**Matching a required density of states near the Fermi level among crystals of space group P-6m2 that contain iodine**

One at a time, candidates from 11 crystals of space group P-6m2 that contain iodine are calculated with PBE+D3(BJ) in GPAW 26.7.0 until one shows a density of states near the Fermi level of 0.46 states/eV per atom, within 0.01 states/eV per atom. The mean nearest-neighbour distance of every candidate is known from previous calculations and is collected in the following table.

| candidate | mean nearest-neighbour distance (Å) |
|---|---|
| TaSbP2I2 | 2.78 |
| TaMoI2N2 | 2.47 |
| BiSbAs2I2 | 2.97 |
| SbAs2PI2 | 2.91 |
| TaAsI | 2.71 |
| WMoI2N2 | 2.45 |
| VSbAs2I2 | 2.83 |
| VInP2I2 | 2.67 |
| VSbP2I2 | 2.72 |
| TaSbAs2I2 | 2.89 |
| NbSbAs2I2 | 2.88 |

Earlier results for crystals of space group P-6m2 that contain iodine show that those with a larger mean nearest-neighbour distance mostly have a higher density of states near the Fermi level. This relation guides the choice among the candidates. VSbP2I2 is taken first, with a result of 0.58 states/eV per atom. The value exceeds the target, so the search moves to a smaller mean nearest-neighbour distance, taking VInP2I2 (2.67 Å). Its result is 0.46 states/eV per atom. It is thus the crystal that was looked for.